## Selecting among crystals that contain gallium by elastic constant C11

The search covers 12 crystals that contain gallium, looking for an elastic constant C11 of 372 GPa with a tolerance of 10 GPa. Each candidate is calculated separately with SevenNet-l3i5+D3(BJ) in SevenNet 0.13.0.

The table below lists the formation energy of every candidate, taken from earlier calculations.

| candidate | structure | formation energy (eV/atom) |
|---|---|---|
| ScAl2GaN4 | P4mm | -1.204 |
| Sc4GaN5 | R-3m | -1.731 |
| Al4GaAs4P | I-4 | -0.449 |
| Al2Ga6TeSe7 | P3m1 | -0.544 |
| GaInB2N4 | P-42m | -0.304 |
| Ga3InTe4 | P3m1 | -0.291 |
| GaCu2BSe4 | I-4 | -0.270 |
| Al2GaInO6 | R3 | -2.398 |
| GaIn4P5 | I-4 | -0.223 |
| GaIn3Te2Se2 | P3m1 | -0.347 |
| GaInS3 | R3c | -0.632 |
| Ga4TeSeS2 | P3m1 | -0.533 |

Among crystals that contain gallium, a higher formation energy mostly goes with a lower elastic constant C11, according to earlier results. The search uses this trend to pick the next candidate.

Ga4TeSeS2 comes first and gives 60 GPa. With the result below the target, the search moves to a lower formation energy and takes Sc4GaN5 (-1.731 eV/atom), which gives 380 GPa. The search therefore ends here, with this crystal as the one sought.